## Screening crystals of space group C222 for a target band gap

Aim: find which of 11 crystals of space group C222 has a band gap of 3.0 eV, within 0.1 eV. The band gap is calculated with PBE in GPAW 26.7.0, one candidate at a time. The crystal structures were relaxed beforehand with PBEsol, a different method. Known mean atomic mass of the candidates:

```
candidate    mean atomic mass (u)
In8CdFe                     108.7
ZrHfSi2O8                    37.8
W2MoSi6                      70.2
TiGe2O6                      32.1
Zr2WGe6                      89.1
Zr2HfTiO8                    44.7
Hf3TiO8                      59.3
AlGa2In3P6                   58.1
Ge2BiSb3Se8                  96.5
TiNbSi3Ge                    49.6
Cr2WSi6                      50.7
```

Guide for the search: in earlier results for crystals of space group C222, the band gap is mostly smaller where the mean atomic mass is higher.

Run 1 is for TiGe2O6. It gives 4.0 eV.

The last result is too high, so the search moves to a higher mean atomic mass. Zr2HfTiO8 (44.7 u) gives 3.1 eV.

The result is within the tolerance. This crystal is the answer. The search took two runs.